This report tracks a search: we vary the biaxial strain in the (001) plane for Re2MoSe4 (P1) until its volume per atom reaches 21.82 Å³ within 0.06 Å³, calculating with r2SCAN in VASP. We restrict the search to -1.6, -0.8, 0, +0.8 and +1.6 %, since the setup allows runs at these settings only.

We start at 0 % and get 21.64 Å³.

The result so far is too low. Since stretching a crystal usually gives it more volume, the search moves to +1.6 %, which gives 22.29 Å³.

Drawing a straight line through the last two results, we expect the target at about +0.44 %. The closest setting we can use is +0.8 %, which gives 21.96 Å³.

The target of 21.82 Å³ lies between the results for 0 % and +0.8 %, two neighbouring settings, but neither result falls within the tolerance. The closest is +0.8 %, with 21.96 Å³. A straight line between the two results reaches the target at about +0.45 %.